### Finding the pressure that gives YScAl2N4 (Cmmm) a chosen volume per atom

At which pressure does the volume per atom of YScAl2N4 (Cmmm) reach 10.55 Å³, within 0.04 Å³? Calculations with PBE in VASP 6.6.1 answer this. Runs can only be done at 0, 4, 8, 12 and 16 GPa.

The search starts at 4 GPa. The result is 10.96 Å³. The current result is too high, and pressure lowers the volume per atom. The search therefore continues with 8 GPa, which gives 10.76 Å³.

By a linear estimate from the last two runs, the target lies at about 12.2 GPa. The next run uses the nearest setting, 12 GPa, and gives 10.57 Å³. That meets the target within the tolerance, so the search finishes with three runs.

All runs are collected here in the order they were carried out.

```json
[
  {"pressure (GPa)": 4, "volume per atom (Å³)": 10.96},
  {"pressure (GPa)": 8, "volume per atom (Å³)": 10.76},
  {"pressure (GPa)": 12, "volume per atom (Å³)": 10.57}
]
```